Search for the share of Sn replaced by Ge at which Si5Sn3 (Pm) reaches a given lattice parameter c

Task: find the share of Sn replaced by Ge at which the lattice parameter c of Si5Sn3 (Pm) reaches 8.160 Å, within 0.020 Å. Each run calculates the lattice parameter c with MACE-MPA-0 in MACE. Calculations can be run at 0, 33.3, 66.7 and 100 % and at no other settings.

A first run at 66.7 % yields 8.016 Å. The result lies below the target, and a single run gives no direction. The run at 100 % gives 7.847 Å. The linear estimate from the last two runs is about 38 %. The next run uses the nearest available setting, 33.3 %, and gives 8.147 Å. The tolerance is met, which completes the search after three runs.